Which of 12 crystals of space group Cc has a band gap of 2.45 eV, within 0.10 eV? We calculated the band gap with LDA in Quantum ESPRESSO 7.5, one candidate at a time.

The table lists the mean atomic mass of each candidate, which was already known.

| candidate | mean atomic mass (u) |
|---|---|
| Ga2S3 | 47 |
| ZrWO5 | 51 |
| Zn3SeS2 | 57 |
| MgZn2S3 | 42 |
| Ga2O3 | 37 |
| SiGeN2O | 29 |
| Li2SiGeO5 | 22 |
| BaSeS | 83 |
| SiS2 | 31 |
| Li2TeO3 | 32 |
| Cs2MgSbI | 108 |
| HfWO5 | 63 |

For crystals of space group Cc, earlier results show that the band gap is mostly smaller where the mean atomic mass is higher. The search made use of this. The first candidate is SiGeN2O. Its band gap is 3.88 eV. The value is too high. The next candidate, HfWO5, has a higher mean atomic mass of 63 u and gives 1.99 eV. A straight line through the last two results puts the target at a mean atomic mass of about 55 u. Of the remaining candidates, Zn3SeS2 comes nearest (57 u). It gives 1.81 eV. With Zn3SeS2, the value moved away from the target. The mean atomic mass is therefore not all that matters, and we continued the search. To raise the result, we chose MgZn2S3, whose mean atomic mass is lower (42 u). This gives 2.46 eV. This crystal meets the target of 2.45 eV, and the search ends.